**Crystals that contain aluminium with a desired formation energy**

Using Quantum ESPRESSO 7.5 with PBEsol, we screen 10 crystals that contain aluminium one by one for a formation energy of -2.97 eV/atom within 0.09 eV/atom.

Each candidate's volume per atom, taken from earlier calculations, is listed in the table.

| candidate | volume per atom (Å³) |
|---|---|
| Al4AsP3 (P-4m2) | 21.0 |
| AlGa3SbN3 (P3m1) | 14.8 |
| Al2SiO5 (C2/c) | 8.5 |
| Zr6AlSiC4 (P-6m2) | 15.2 |
| GaAlN2 (Pmn2_1) | 10.9 |
| AlIn3Sb4 (Pmmm) | 25.9 |
| HfAl2PbO6 (R32) | 10.4 |
| Al5NiRh4 (P4/m) | 12.9 |
| Y6ScAlN8 (P2/m) | 13.2 |
| LaAl3Ag2 (P6/mmm) | 19.4 |

The choice is guided by earlier results for crystals that contain aluminium: those with a larger volume per atom mostly have a higher formation energy.

The first candidate, GaAlN2, gives -1.07 eV/atom. Too high. A smaller volume per atom is needed, so Al2SiO5 (volume per atom 8.5 Å³) is calculated, giving -2.97 eV/atom. This is the crystal sought, found after two runs.